The target is a density of 8.163 g/cm³, with a tolerance of 0.200 g/cm³, and the candidates are 11 crystals that contain copper. Their density is calculated individually with PBE in VASP. The mean atomic mass of each candidate is already known and is listed in the following table.

| candidate | structure | mean atomic mass (u) |
|---|---|---|
| ZnCdCu8O10 | R-3m | 42.3 |
| Al3CuAg | R3m | 50.5 |
| Al2Cu2TeSe3 | C2 | 68.2 |
| LiCuBrCl | R3m | 46.5 |
| ZrHfAlCu | F-43m | 90.1 |
| InCuO2 | P6_3/mmc | 52.6 |
| GaCuSiO4 | Cc | 32.2 |
| NiCu4Ag | Cm | 70.1 |
| Sr4CuAgO8 | C2/m | 46.4 |
| Cu6AgPt | P-6m2 | 85.5 |
| CoCuSn2 | P-6m2 | 90.0 |

Among crystals that contain copper, a higher mean atomic mass has mostly gone with a higher density in earlier results, and the choice is made accordingly. LiCuBrCl is calculated first and gives 3.438 g/cm³. This is too low, so a crystal with a higher mean atomic mass is taken next: CoCuSn2, with a mean atomic mass of 90.0 u. It gives 8.221 g/cm³. This is the crystal that was looked for, and the search stops here.